We ask what share of Si replaced by Sn brings the band gap of Si3Ge3N8 (Pm) to 2.229 eV, allowing a deviation of 0.100 eV. The answer is sought through calculations with PBEsol+D3 in SIESTA 5.4.2. Runs are possible at no settings other than 0, 33.3, 66.7 and 100 %, so the question can be answered only to within the spacing of this set.

Starting at 66.7 %, one obtains 1.211 eV. Being too low, this calls for a change of setting, but its direction cannot be told from one run. A second run at 100 % gives 0.479 eV. A straight line through the last two runs reaches the target at about 20 %. The nearest available setting is 33.3 %, which gives 2.160 eV. The value is within the tolerance, so the search stops at this point.